Finding the biaxial strain in the (001) plane that gives ZrTi5N6 (C2/m) a desired volume per atom

Using VASP 6.6.1 with PBE, we looked for the biaxial strain in the (001) plane at which ZrTi5N6 (C2/m) attains a volume per atom of 10.186 Å³, accepting results within 0.030 Å³. Runs are available at -2, -1, 0, +1 and +2 % and at no other settings.

At 0 %, the starting point, the result is 10.059 Å³.
The value so far is too low. Since stretching a crystal usually gives it more volume, the next run moved to +1 %, which gave 10.186 Å³.
This meets the target: at +1 %, the result is 10.186 Å³, after two runs in total.